For In2Ag2Au (Aea2), the question is which pressure brings the lattice parameter b to 5.77 Å within 0.01 Å. Calculations with PET-OMAD-S in UPET were used to find out. Because the available runs cover just 0, 2, 4 and 8 GPa, the question can only be answered to the resolution of these settings.

A first run was made at 4 GPa, and the result is 5.66 Å. It is known that pressure usually shortens the lattice parameters. As the result up to this point was too low, this pointed towards 0 GPa, which gave 5.77 Å. As this falls within the tolerance, no further runs were needed.